# Which strain along [0001] under uniaxial stress gives AlGaInP3 (P3m1) the wanted band gap?

The aim is a band gap of 1.06 eV for AlGaInP3 (P3m1), within 0.01 eV, by changing the strain along [0001] under uniaxial stress. Each setting was calculated with PBEsol, using Quantum ESPRESSO. Keep in mind that we can only run the calculations at 0, +0.8, +1.6 and +2.4 %, so the answer has to be one of those settings.

A first run at 0 % gives 1.08 eV.

Starting at an extreme setting has a useful consequence here: the value was too high, so every remaining candidate lies on the same side. The next run used +0.8 % and returned 1.06 eV. This is close enough to the target of 1.06 eV, and the search ends after two runs.